Locating a prescribed electron affinity among films with (010) faces

Task: among 13 films with (010) faces, find one with an electron affinity of 3.7 eV (tolerance 0.1 eV). Method: HSE06, in VASP 6.6.1, one candidate per run.

Band gap of the candidates, from earlier calculations:

| candidate | crystal structure | film | band gap (eV) |
|---|---|---|---|
| Sc2TeS2(010) | Immm | 12.6 Å | 1.93 |
| KTlO(010) | C2/m | 7.2 Å | 2.05 |
| Al3Ga3Sb2As3P(010) | Cm | 12.3 Å | 1.42 |
| Ga2O3(010) | Pbcn | 10.0 Å | 2.71 |
| Ag2SnTe2Se(010) | Cmc2_1 | 20.1 Å | 0.88 |
| Li2O(010) | Pnma | 4.6 Å | 3.67 |
| Cu2SiSeS2(010) | Imm2 | 5.5 Å | 1.68 |
| SrW2O6(010) | C2/m | 17.6 Å | 2.62 |
| HfO2(010) | Pnma | 9.9 Å | 5.36 |
| AlGa2As2P(010) | Imm2 | 17.8 Å | 1.58 |
| GaHO2(010) | Pnma | 7.4 Å | 4.37 |
| SrAgBiSe3(010) | P2_1/m | 10.4 Å | 2.18 |
| Li3AlGa2O6(010) | Cm | 9.2 Å | 3.57 |

Among films with (010) faces, a larger band gap has mostly gone with a smaller electron affinity in earlier results. The choice of candidate follows this trend.

Starting with Li2O(010), the electron affinity comes out as 1.1 eV. Since the last result is too low, the next candidate has a smaller band gap: Ag2SnTe2Se(010), at 0.88 eV, giving 4.5 eV. The linear estimate for the band gap is about 1.54 eV, and of the remaining candidates AlGa2As2P(010) comes nearest, with 1.58 eV. It gives 4.0 eV. A straight line through the last two results puts the target at a band gap of about 2.00 eV. Nearest among those left: KTlO(010) (2.05 eV), which gives 2.0 eV. Estimate (straight line, last two results): band gap of 1.65 eV. Remaining candidate closest to it: Cu2SiSeS2(010), 1.68 eV. Result: 3.8 eV. This meets the target of 3.7 eV, so the search ends with this crystal.